For AlCoNi (P3m1), which biaxial strain in the (10-10) plane gives a mean nearest-neighbour distance of 2.460 Å, to within 0.002 Å? Calculations with MACE-MPA-0, run in MACE, will tell us. Calculations can only be run at the following settings: -2.25, -1.5, -0.75 and 0 %.

Starting at 0 %, we obtain 2.488 Å. At this stage the value is too high. We know that stretching a crystal usually moves its atoms apart, so we move to -1.5 % and obtain 2.459 Å. The target of 2.460 Å is met within the tolerance, and the search ends here. An interpolation between the runs suggests that the value would be exactly 2.460 Å at roughly -1.448 %.